# Volume per atom of In4SbP3 (P-43m) as a function of share of In replaced by Ga

Target: volume per atom of In4SbP3 (P-43m) equal to 27.36 Å³ (tolerance 0.20 Å³). Varied: share of In replaced by Ga. Method: WC, GPAW 26.7.0. Calculations are available only at 0, 25, 50, 75 and 100 %.

At 50 %, the first calculation yields 24.80 Å³.

Since the result falls short of the target and one run cannot show the trend, 100 % is tried next. Result: 22.41 Å³.

Wrong direction. Next run at 25 %, on the opposite side: 26.05 Å³.

Right direction, insufficient step. Next run at 0 %: 27.38 Å³.

This value meets the target within the tolerance, and the search is finished after four runs.

The interpolated setting for exactly 27.36 Å³ is about 0.4 %.